To find a Young's modulus of 72.58 GPa, within 1.00 GPa, among 14 crystals that contain sulfur, we calculate the Young's modulus of single candidates in turn, with Stillinger-Weber in LAMMPS 22 Jul 2025.

Earlier calculations give the following values of volume per atom for the candidates.

```
candidate     structure  volume per atom (Å³)
Cd8Te6SeS          Pmm2                 31.88
Cd10Te8SeS           Pm                 32.33
Zn3Te2S            C222                 25.45
Cd2HgTeSeS           C2                 28.63
Zn7Se2S5            R3m                 20.67
Zn5CdSe3S3         P3m1                 22.18
Cd6TeS5            P3m1                 26.19
ZnCd4Se3S2         Imm2                 25.47
ZnCd2HgSe2S2       P3m1                 25.08
Zn2Cd2Te2SeS         Pm                 27.24
Hg6TeSe2S3           Cm                 27.38
Cd3HgTe2S2         P3m1                 29.07
ZnCd2TeSeS       Pmn2_1                 26.88
Zn10TeSe3S6          P1                 21.74
```

Earlier results for crystals that contain sulfur show that those with a larger volume per atom mostly have a lower Young's modulus. We use this to guide the choice.

We begin with Cd6TeS5, for which the calculation gives 89.43 GPa. The result is above the target. We therefore try Cd3HgTe2S2, with a larger volume per atom of 29.07 Å³, and obtain 60.88 GPa. By a straight-line estimate, we want a volume per atom of about 27.89 Å³. The remaining candidate closest to this is Hg6TeSe2S3, at 27.38 Å³, and it gives 53.03 GPa. The value for Hg6TeSe2S3 lies further from the target, which the rule of thumb did not predict. So the volume per atom is not all that matters, and we go on. Since we are below the target, we choose a crystal with a smaller volume per atom. ZnCd2TeSeS, at 26.88 Å³, gives 77.43 GPa. Too high, then, and so the next candidate should have a larger volume per atom. We take Zn2Cd2Te2SeS (27.24 Å³) and find 72.55 GPa. That is close enough to the target of 72.58 GPa, so this crystal is our answer.